**Controlling the density of CoNiMo2P2 (P-62m) with the pressure**

Using SevenNet with SevenNet-l3i5, we search for the pressure at which the density of CoNiMo2P2 (P-62m) equals 8.560 g/cm³ to within 0.010 g/cm³. Keep in mind that runs are possible at 0, 1.5, 3, 4.5 and 6 GPa and at no other settings.

Our starting point is 0 GPa. There the result is 8.341 g/cm³. The result is too low. Physics helps with the next choice here: pressure raises the density. Following this, we move to 3 GPa, which gives 8.451 g/cm³. If we draw a straight line through the last two results, it meets the target near 6.0 GPa. We therefore run at 6 GPa, the closest available setting, and obtain 8.556 g/cm³. This meets the target: at 6 GPa the value is 8.556 g/cm³, against the target of 8.560 g/cm³. The search took three runs.